This part of the work searches over pressure for ZnO (zinc blende) until its volume per atom matches 11.49 Å³ to within 0.05 Å³, using CHGNet 0.3.0 calculations in the chgnet package. Runs are only possible at 0, 3, 6, 9 and 12 GPa.

At 0 GPa, the starting point, the result is 12.41 Å³.

Our current value is too high, and pressure lowers the volume per atom. That tells us which side to search, so the next setting was 3 GPa, giving 12.11 Å³.

From the last two points, a straight line hits the target at roughly 9.2 GPa. The closest setting on offer is 9 GPa, with a result of 11.69 Å³.

A linear estimate from the last two runs points to about 11.9 GPa. The nearest available setting is 12 GPa, and it gives 11.48 Å³.

That result falls inside the tolerance, which completes the search.

Here are all the runs so far, in the order they were made.

\begin{tabular}{lr}
\hline
pressure (GPa) & volume per atom (Å³) \\
\hline
0 & 12.41 \\
3 & 12.11 \\
9 & 11.69 \\
12 & 11.48 \\
\hline
\end{tabular}